We want to find the share of Zn replaced by Cd at which ZnS (wurtzite) has a band gap of 1.336 eV, within 0.050 eV. The runs are done with PBEsol, using VASP 6.6.1. The calculations are limited to a fixed set of settings, namely 0, 33.3, 66.7, 83.3 and 100 %, and no values in between are available.

The first run, at 0 %, gives 2.155 eV. With the first run at one end of the range and its value too high, there is only one direction left to search. 33.3 % comes next and yields 1.698 eV. The straight line through the two most recent results crosses the target close to 60 %. So we run at 66.7 %, the nearest setting, and get 1.349 eV. With this the target of 1.336 eV is reached within the tolerance, and the search ends after three runs.